This section determines the thickness of a film with (0001) faces at which SiO2 (P3_221) attains a minimum direct gap of 4.37 eV, with a tolerance of 0.01 eV. All runs use r2SCAN in the unnamed code. The settings open to calculation are 5.4, 9.1, 12.7 and 16.3 Å.

The first run, at 9.1 Å, gives 4.51 eV. The value exceeds the target. To learn the direction, we try 5.4 Å, which gives 4.37 eV. This meets the target of 4.37 eV within the tolerance. The search stops after two runs.